### A screen of crystals of space group P3m1 for a given bulk modulus

The aim is to find, among 11 crystals of space group P3m1, one with a bulk modulus of 33.23 GPa (tolerance 4.00 GPa). Candidates are calculated one by one using SevenNet-0+D3(BJ) in SevenNet.

Earlier calculations give the following values of volume per atom for the candidates:

| candidate | volume per atom (Å³) |
|---|---|
| YScInN3 | 12.7 |
| W4Te3Se5 | 21.7 |
| In2TeSe | 32.4 |
| RbK2Nb3O9 | 13.5 |
| Sn3Se5S | 24.3 |
| Sb2TeSe | 29.3 |
| Bi4Sb2Te5Se | 32.3 |
| HfSn3SeS7 | 22.4 |
| Ga4TeSe2S | 25.0 |
| Ga6In2Se5S3 | 24.8 |
| CaInAs | 26.4 |

Among crystals of space group P3m1, a larger volume per atom has mostly gone with a lower bulk modulus in earlier results. The search used this as a guide.

The search begins with Ga4TeSe2S, whose bulk modulus comes out at 28.13 GPa.

With the result too low, the next choice is Sn3Se5S, which has a smaller volume per atom (24.3 Å³). The calculation gives 40.20 GPa.

Too high. Moving to a larger volume per atom, the search takes Ga6In2Se5S3, at 24.8 Å³, which returns 30.76 GPa.

The search ends with this crystal, whose result is within the tolerance.